Here the strain along [001] under uniaxial stress serves as the setting to be tuned. The goal is a volume per atom of 13.78 Å³ for FeNiPdPt (Pmmm), within 0.01 Å³, as calculated with PBE in GPAW 26.7.0. The search is restricted to -2, -1, 0, +1 and +2 %, since runs are possible at these settings alone.

Starting at +1 %, the calculation returns 13.73 Å³.

The last result was too low. The correction follows from the fact that stretching a crystal usually gives it more volume. The next run was made at +2 %. This gave 13.78 Å³.

The result meets the target of 13.78 Å³ within the tolerance. No further run is needed, and the search ends after two runs.